Target: a maximum zone-centre phonon frequency without LO shift of 201.24 cm⁻¹, within 5.00 cm⁻¹, among 12 crystals that contain iron. Each candidate is calculated separately with PET-OMat-S in UPET.

Earlier calculations give the mean nearest-neighbour distance of every candidate, listed below.

```
candidate            mean nearest-neighbour distance (Å)
V3Fe3Co2 (P-4m2)                                    2.46
Sc2Fe3Ru3C2 (P-4m2)                                 2.13
Fe3Pd2Pt (P4/mmm)                                   2.69
FeNiSi4 (R-3m)                                      2.32
MnFe3Co2Ni6 (Pm)                                    2.47
MnFe2Ni5Pd4 (Pmmm)                                  2.57
Mn2FeNi4Pt (Pmm2)                                   2.53
Mn2FeCuSb2 (R3m)                                    2.54
FeCo4Ni3 (P-4m2)                                    2.47
Fe2CoAg (Pmmm)                                      2.48
Mn3FePt12 (P4/mmm)                                  2.76
FeCo2Cu (P4/mmm)                                    2.51
```

Among crystals that contain iron, a larger mean nearest-neighbour distance has mostly gone with a lower maximum zone-centre phonon frequency without LO shift in earlier results, so the search uses that as a guide.

Starting with Mn2FeCuSb2, the calculated maximum zone-centre phonon frequency without LO shift is 230.96 cm⁻¹. Too high. Going to a larger mean nearest-neighbour distance, I picked MnFe2Ni5Pd4 (2.57 Å), which gives 251.30 cm⁻¹. Against the rule of thumb, MnFe2Ni5Pd4 moved away from the target. Mean nearest-neighbour distance is a guide, not the whole story. To bring the value down toward the target, we try a larger mean nearest-neighbour distance. Fe3Pd2Pt, at 2.69 Å, gives 241.33 cm⁻¹. The result is above the target, so the next candidate should have a larger mean nearest-neighbour distance. Mn3FePt12 has 2.76 Å and comes out at 201.97 cm⁻¹. So this crystal is the one, and no further candidates need checking.